# InHF2 (P4/mmm): finding the right biaxial strain in the (001) plane for a target electronic permittivity

Here's the question. At what biaxial strain in the (001) plane does the electronic permittivity of InHF2 (P4/mmm) reach 2.727, within 0.006? We answer it with PBE calculations in VASP 6.6.1. We can't pick any setting we like. We can run at -1.5, 0, +1.5 and +3 %, and only there.

At 0 %, the result is 2.766. That's our starting point. That's too high. One run doesn't tell us which way to go. So we try +1.5 % next. It gives 2.807. The straight line through the last two results reaches the target near −1.4 %. So next is −1.5 %, the closest we have. That gives 2.731. This one is within the tolerance. So we are finished. It took three runs.